Target: a transverse speed of sound of 3.04 km/s, within 0.09 km/s. Candidates: 12 crystals that contain magnesium. Method: SevenNet-0 in SevenNet, one crystal per run. From earlier calculations, the mean nearest-neighbour distance of each candidate is already known:

| candidate | mean nearest-neighbour distance (Å) |
|---|---|
| Mg3Te2Se (I-4m2) | 2.714 |
| MgSn4Se2S3 (Cm) | 2.730 |
| Li2MgPbP2O8 (P-3) | 1.746 |
| Mg5HgSe2S4 (P3m1) | 2.499 |
| Mg2TiSiO6 (R3) | 1.874 |
| Mg2Zn3O5 (I-4m2) | 1.998 |
| Mg6ZnSe7 (R-3m) | 2.741 |
| MgCd4O5 (Cm) | 2.135 |
| Mg2In2CdSiO8 (Cm) | 1.950 |
| Mg2SiSnO6 (R3) | 1.901 |
| Ba3Mg2CdB3O9F3 (R3) | 1.776 |
| MgZnCu2O4 (P3m1) | 1.973 |

In earlier results for crystals that contain magnesium, candidates with a larger mean nearest-neighbour distance mostly showed a lower transverse speed of sound. That trend guides the selection here. We start with MgCd4O5. It gives 2.00 km/s. To bring the value up toward the target, we try a smaller mean nearest-neighbour distance. Li2MgPbP2O8, at 1.746 Å, gives 3.04 km/s. This is close enough to the target, and the search among the candidates ends here after two runs.